## Target volume per atom for CeO2 (fluorite): search over the biaxial strain in the (001) plane

We search for the biaxial strain in the (001) plane that brings the volume per atom of CeO2 (fluorite) to 12.99 Å³ ± 0.02 Å³. All runs use PBEsol in GPAW. The available settings are -1, -0.5, 0, +0.5 and +1 %. No other settings can be run.

At -0.5 %, the first run gives 13.07 Å³.

The current result is too high. It is known that stretching a crystal usually gives it more volume. This points to -1 %, which gives 12.98 Å³. The target is met within the tolerance, and the search is complete.